Screening crystals that contain tellurium for a target Young's modulus

Among 10 crystals that contain tellurium, which reaches a Young's modulus of 37.72 GPa to within 1.00 GPa? UPET calculations with PET-OMat-S, one candidate at a time, will tell. The volume per atom of each candidate is known from earlier calculations:

| candidate | structure | volume per atom (Å³) |
|---|---|---|
| Ge2Sn2TeSe3 | Cm | 28.0 |
| ZnCdHgTe3 | Cc | 34.1 |
| AlInCu2Te4 | I-4 | 29.5 |
| NiTe | NiAs type | 18.4 |
| Zn2TeSe | R3m | 26.6 |
| Ag4TeSe5 | I4/m | 22.4 |
| GeSn4PbTe6 | C2/m | 32.4 |
| HgZnTe2 | P-4m2 | 33.1 |
| Cd4TeSe3 | P-43m | 31.5 |
| Zn8Te3SeS4 | P3m1 | 24.0 |

In earlier results for crystals that contain tellurium, volumes per atom and Young's moduli mostly move in opposite directions: a larger volume per atom, a lower Young's modulus. The selection follows this trend.

The calculation for Ag4TeSe5, the first candidate, yields 53.46 GPa.

Since that is too high, Ge2Sn2TeSe3, with a larger volume per atom of 28.0 Å³, is next. Result: 37.31 GPa.

That is the crystal sought. Search complete after two runs.